# Mean nearest-neighbour distance of Ca4InBi (P4mm) as a function of share of Ca replaced by Sr

The share of Ca replaced by Sr is sought at which the mean nearest-neighbour distance of Ca4InBi (P4mm) comes to 3.2473 Å, within 0.0070 Å. The mean nearest-neighbour distance is calculated with r2SCAN in VASP 6.6.1. Restriction: the setting is limited to 0, 37.5, 50, 87.5 and 100 %.

The first run is at 100 % and gives 3.3889 Å. Since the first run already sat at an end of the range and came out too high, every remaining candidate lies on one side of it. Next: 50 %. Result: 3.2976 Å. A straight line through the last two runs reaches the target at about 22 %. The nearest available setting is 37.5 %, which gives 3.2744 Å. The last step went the right way but not far enough, so 0 %, further on, is next. It gives 3.2439 Å. The target is 3.2473 Å, and this result is within the tolerance. Total: four runs. Interpolation between the runs places exactly 3.2473 Å at about 4.2 %.